### The biaxial strain in the (001) plane at which SiGeO4 (I-4) attains a prescribed density

The target is a density of 2.78 g/cm³ for SiGeO4 (I-4), with a tolerance of 0.01 g/cm³. The biaxial strain in the (001) plane is varied between runs, each calculated with PBE in VASP 6.6.1. At settings other than 0, +0.75, +1.5 and +2.25 %, no runs could be done.

Starting at +0.75 %, one obtains 2.83 g/cm³. It is known that stretching a crystal usually lowers its density. With the current value too high, the search therefore moves to +2.25 %, where the result is 2.78 g/cm³. This result is close enough to the target of 2.78 g/cm³, so the search stops here, after two runs in total.